# Setting the biaxial strain in the (11-20) plane to hit a target mean nearest-neighbour distance for Mg3FeS8 (R-3)

The mean nearest-neighbour distance of Mg3FeS8 (R-3) should come to 2.222 Å, within 0.001 Å. I searched for the biaxial strain in the (11-20) plane that does this, using PBEsol in VASP 6.6.1. The calculations can only be done at -4.5, -3, -1.5 and 0 %, so those are the values to pick from.

The first run, at 0 %, gave 2.231 Å. The value is too high. From physics, stretching a crystal usually moves its atoms apart. So the next run uses -3 %. The result is 2.213 Å. A straight line through the two latest results hits the target near -1.5 %. The nearest setting is -1.5 %, and there the result was 2.222 Å. This lies within the tolerance of the target. The search took three runs.